Our task is to find a crystal. It should have a mean nearest-neighbour distance of 2.57 Å, within 0.02 Å. The candidates are 9 crystals of space group P31m, and we calculate them one by one with LDA in VASP. Each candidate has a known mean atomic mass. The following table lists them.

| candidate | mean atomic mass (u) |
|---|---|
| MgZn3Pb2Se6 | 92 |
| MgZn3Hg2Se6 | 91 |
| Zn6Te3Se2S | 80 |
| MgZn3Cd2Se6 | 77 |
| Al6AsP2N3 | 28 |
| Ga6AsP2N3 | 50 |
| Cd2Hg3PbSe3S3 | 114 |
| B6AsP2N3 | 20 |
| MgZn3Sn2Se6 | 78 |

We can use earlier results for crystals of space group P31m. In these, a higher mean atomic mass usually comes with a larger mean nearest-neighbour distance. So the mean atomic mass helps us choose.

1. Our first choice is MgZn3Cd2Se6. For it we obtain 2.46 Å.
2. The result is below what we want. We turn to MgZn3Hg2Se6, which has a higher mean atomic mass of 91 u. Its calculation gives 2.46 Å.
3. The value lies below the target. The next candidate should have a higher mean atomic mass. MgZn3Pb2Se6 has 92 u, and it gives 2.51 Å.
4. This falls short of the target. Next we look for a higher mean atomic mass. We take Cd2Hg3PbSe3S3, whose mean atomic mass is 114 u. It yields 2.56 Å.

That is a match. The crystal meets the target of 2.57 Å, and the search ends after four runs.